This part searches for a value of the strain along [1-100] under uniaxial stress that brings the volume per atom of MoC (WC type) to 10.20 Å³. Results within 0.01 Å³ count as a match. The method is SCAN, and the program is VASP 6.6.1. Runs are possible only at the following settings: -2, -1, 0, +1 and +2 %.

A first run is made at 0 %. It gives 10.31 Å³. So far the result is too high. Since stretching a crystal usually gives it more volume, the next setting should be -2 %. The run with -2 % gives 10.19 Å³. The target of 10.20 Å³ is met within the tolerance. The search took two runs. Interpolation between the runs suggests that 10.20 Å³ is reached exactly at about -1.83 %.